You wanted to know at which share of Zn replaced by Cd ZnS (zinc blende) has a mean nearest-neighbour distance of 2.34 Å, to within 0.01 Å. I ran AM05 in SIESTA at several settings to find out. For the setting itself, the options are limited to 0, 25, 50, 75 and 100 %.

Starting at 50 %, the calculation gave 2.40 Å. The value was above the target, so I added a run at 25 % to see the direction. That gave 2.37 Å. The step was in the right direction but too short, so the next run was at 0 %, giving 2.34 Å. This lands close enough to the target of 2.34 Å, and the search ended after three runs.

Below is a table of all the runs described above, in the order I made them.

| share replaced (%) | mean nearest-neighbour distance (Å) |
|---|---|
| 50 | 2.40 |
| 25 | 2.37 |
| 0 | 2.34 |